**Setting the transverse speed of sound of Si3Ge (P-4m2) by biaxial strain in the (001) plane**

At what biaxial strain in the (001) plane does the transverse speed of sound of Si3Ge (P-4m2) reach 4.319 km/s, within 0.003 km/s? We answer this with PBEsol calculations in Quantum ESPRESSO. We can carry out calculations at -2.4, -1.6, -0.8 and 0 %, and at no other settings.

The run at 0 % comes out at 4.335 km/s.

Starting from an extreme setting gave a value above the target. That leaves only the settings on one side, and -1.6 % comes next, at 4.314 km/s.

Between -1.6 % and 0 % the target must be crossed, so -0.8 % comes next. It gives 4.327 km/s.

Neither -1.6 % nor -0.8 % gets within the tolerance of the target, although 4.319 km/s lies between their results and the two settings are neighbours. The nearer is -1.6 %, giving 4.314 km/s. Interpolating linearly gives about -1.29 %.